For AlInO3 (P6_3/mmc), the biaxial strain in the (0001) plane is sought at which an effective hole mass of 1.444 mₑ is obtained, with a tolerance of 0.008 mₑ. All runs were carried out with PBE in VASP. Prior to these calculations, all structures had been relaxed with r2SCAN. The settings accessible to the calculations are restricted to -1.5, -0.75, 0, +0.75 and +1.5 %.

The initial run is performed at -1.5 % and gives 1.593 mₑ. A value that was too high was obtained at the extreme setting used first, so that only one side of the range was left to be searched. The calculation with -0.75 % gave 1.532 mₑ.

A straight line through the last two results reaches the target at about +0.33 %. The nearest available setting, 0 %, gives 1.481 mₑ. The straight line through the two latest values crosses the target at roughly +0.54 %. Accordingly, +0.75 % is chosen as the nearest available setting, and 1.442 mₑ is obtained. The target value, 1.444 mₑ, is thus reached within the tolerance, and the search was stopped.